It is asked which of 12 crystals with the Heusler structure that contain gold has a maximum zone-centre phonon frequency without LO shift of 231.00 cm⁻¹, within 5.00 cm⁻¹. The maximum zone-centre phonon frequency without LO shift is calculated with PET-OMat-S in UPET 0.3.1 for one candidate at a time. Earlier calculations provide the volume per atom for every candidate. These values are collected in the following table.

```
candidate  volume per atom (Å³)
AgAuPd2                  16.612
CuAu2Sn                  18.255
Cd2AgAu                  19.483
Au2PdSn                  18.677
MgZn2Au                  16.257
YTlAu2                   22.391
Al2AuPd                  15.407
CuAgAu2                  16.527
Ni2AuSn                  14.819
AuPd2Ge                  16.262
MnAlAu2                  16.242
Cu2AuSn                  16.242
```

Earlier results for crystals with the Heusler structure that contain gold show that those with a larger volume per atom mostly have a lower maximum zone-centre phonon frequency without LO shift. This is used to guide the choice of candidates.

The calculation is first performed for Cd2AgAu, yielding a maximum zone-centre phonon frequency without LO shift of 116.90 cm⁻¹. The value is too low. The next candidate is therefore Al2AuPd, whose volume per atom is smaller, at 15.407 Å³, and for which 234.79 cm⁻¹ is obtained. With this, the crystal that was sought has been found.